We look for the strain along [001] under uniaxial stress at which the effective electron mass of NiWO4 (P2/c) reaches 1.19 mₑ, within 0.01 mₑ, and answer this with r2SCAN calculations in VASP. We restrict the search to -3.6, -2.4, -1.2 and 0 %, since the setup allows runs at these settings only.

We begin with a run at 0 %, which gives 1.02 mₑ.

Because the first run starts at the end of the available range and falls short of the target, the search continues only on the remaining side. Setting -2.4 % follows and yields 1.12 mₑ.

A straight line through the last two runs reaches the target at about -4.1 %. The nearest available setting is -3.6 %, and it gives 1.19 mₑ.

This lies within the tolerance, and the search closes after three runs.

For reference, the table below gives each run described so far, in the order of execution.

| strain (%) | electron mass (mₑ) |
|---|---|
| 0 | 1.02 |
| -2.4 | 1.12 |
| -3.6 | 1.19 |